## Candidate search for a specified longitudinal speed of sound among crystals of space group Pm

This search looked for a crystal among 11 crystals of space group Pm whose longitudinal speed of sound was 4.5 km/s to within 0.2 km/s. Each candidate was calculated separately with MACE-MPA-0 in MACE 0.3.16. Values of mean atomic mass, available in advance for all candidates, are listed here.

| candidate | mean atomic mass (u) |
|---|---|
| NaLiLa2Sn4O12 | 48.7 |
| Si3Sn3N8 | 39.5 |
| CoPd3Si4 | 61.3 |
| Ni4Pt4Si5Ge3 | 85.8 |
| WPbO5 | 67.3 |
| CoNi3SiGe3 | 60.1 |
| ZrTi2NbSi4 | 49.0 |
| MgZn4Cd3O8 | 46.9 |
| ScAl2GaN4 | 28.1 |
| Be2Al3GaO8 | 21.2 |
| Rb2Y2S3O | 57.6 |

The choice was guided by earlier results for crystals of space group Pm: in most of them, a higher mean atomic mass came with a lower longitudinal speed of sound. Starting with Si3Sn3N8, the result was 6.6 km/s. Being too high, the value called for a crystal with a higher mean atomic mass. WPbO5, at 67.3 u, was chosen and gave 4.4 km/s. The tolerance was met with this crystal, and the search ended.